Sought: the biaxial strain in its plane at which TlI (single layer) has an ionisation energy of 5.620 eV, within 0.020 eV. Calculated with SCAN in VASP. Calculations can be run at 0, +1.5, +3 and +4.5 % only.

The first run, at 0 %, gives 5.504 eV. The result of the first run, made at an end of the range, is too low. Only settings on one side are left, and +1.5 % comes next, giving 5.627 eV. This meets the target within the tolerance. The search ends after two runs. Exactly 5.620 eV lies at about +1.41 %, by interpolation between runs.